Target: an ionisation energy of 3.529 eV ± 0.010 eV for Mg2Ge (antifluorite). Runs with HSE06@PBE in GPAW vary the thickness of a film with (111) faces until the target is met. The geometries are those relaxed beforehand with PBE. Runs are possible only at 3.7, 7.4, 11.1 and 14.8 Å.

A run at 3.7 Å opens the search with 3.783 eV. The opening run takes an extreme setting. Its value comes out too high, so only the settings on one side stay in play. Next is 11.1 Å, which gives 3.532 eV. With this result inside the tolerance, the search ends. It takes two runs in all.